## Finding the strain along [001] under uniaxial stress that gives Nb6CoCu (Pm-3) a chosen volume per atom

For Nb6CoCu (Pm-3), we need the strain along [001] under uniaxial stress at which its volume per atom comes to 15.996 Å³ within 0.020 Å³. We find it with PBEsol runs in SIESTA 5.4.2. Any run has to use one of -1.6, -0.8, 0, +0.8 and +1.6 %.

Starting at 0 %, the calculation yields 16.042 Å³.

It is known that stretching a crystal usually gives it more volume. As the current value is too high, the search moves to −0.8 % and obtains 15.967 Å³.

No setting reaches the target. −0.8 % and 0 % are neighbours, and 15.996 Å³ lies between their results, yet neither falls within the tolerance. The closest is −0.8 %, with 15.967 Å³, and a straight line between the two results meets the target at about −0.49 %.